At which biaxial strain in the (0001) plane does the density of Ga2SbP (R3m) come to 4.84 g/cm³, within 0.01 g/cm³? This is determined by calculations with PBE in VASP. The available settings are limited to -0.5, 0, +0.5 and +1 %, and no runs are possible in between.

The initial calculation is made at 0 % and returns 4.80 g/cm³. Status: the value is too low. It is known that stretching a crystal usually lowers its density. Setting −0.5 % lies on the side this indicates, and its result is 4.83 g/cm³. The search ends here, since the result is close enough to the target. Total: two runs.